For ScRu (CsCl type), the pressure is varied until the mean nearest-neighbour distance comes to 2.7307 Å within 0.0020 Å. Runs use VASP 6.6.1 with TPSS. The available settings are 0, 2, 4, 6 and 8 GPa. Runs at other settings are not possible.

Run 1 at 0 GPa: 2.7643 Å. The value is too high, and pressure usually brings the atoms closer together. The next setting is therefore 4 GPa, with a result of 2.7415 Å.

The linear estimate from the last two runs is about 5.9 GPa. The next run uses the nearest available setting, 6 GPa, and gives 2.7310 Å. This is within the tolerance, so the search ends.

Each run from this workflow appears below, in the sequence in which it was made.

\begin{tabular}{lr}
\hline
pressure (GPa) & mean nearest-neighbour distance (Å) \\
\hline
0 & 2.7643 \\
4 & 2.7415 \\
6 & 2.7310 \\
\hline
\end{tabular}